**The share of Se replaced by S at which HfSe2 (single layer) reaches a target ionisation energy**

The question here is which share of Se replaced by S sets the ionisation energy of HfSe2 (single layer) to 5.680 eV, within 0.040 eV, and we answer it with TPSS calculations in VASP. For the structures, we rely on a prior relaxation with PBEsol. Calculations are possible at 0, 25, 62.5, 87.5 and 100 % and at no intermediate or further settings.

We start at 62.5 % and obtain 5.916 eV. The result exceeds the target, but one run alone does not indicate the direction. A second run at 87.5 % gives 6.239 eV. This moves away from the target, so the next run lies on the other side, at 25 %. It gives 5.671 eV. The result meets the target within the tolerance, and the search stops after three runs. For exactly 5.680 eV, interpolation between the runs suggests about 26.4 %.

The table below lists every run described above in the order in which it was made.

```
share replaced (%),ionisation energy (eV)
62.5,5.916
87.5,6.239
25,5.671
```